Target: a mean nearest-neighbour distance of 2.4567 Å for Zn2HgSn3P6 (P-4m2), within 0.0020 Å. To get there, the biaxial strain in the (001) plane is changed and each run is calculated in UPET with PET-OMat-S. Calculations are limited to -3, -1.5, 0, +1.5 and +3 %.

The first setting tried is 0 %, which gives 2.4811 Å. Current value too high. As stretching a crystal usually moves its atoms apart, -1.5 % is the setting to try now. It gives 2.4687 Å. The last two runs, joined by a straight line, put the target near -3.0 %. Next is -3 %, the nearest available, with 2.4568 Å. This meets the target of 2.4567 Å. Search ends.

All runs described above are listed below in the order they were made.

| strain (%) | mean nearest-neighbour distance (Å) |
|---|---|
| 0 | 2.4811 |
| -1.5 | 2.4687 |
| -3 | 2.4568 |